At what strain along [111] under uniaxial stress does SrTiO3 (cubic perovskite) have a mean nearest-neighbour distance of 2.135 Å, within 0.001 Å? This is determined by calculation, using SevenNet-l3i5 in SevenNet. Only the settings -3, -1.5, 0, +1.5 and +3 % are available for calculation.

The first run, at -1.5 %, gives 2.127 Å.

With the current result too low, the search moves to 0 %, because stretching a crystal usually moves its atoms apart. The new value is 2.135 Å. This meets the target of 2.135 Å within tolerance. The search is complete after two runs.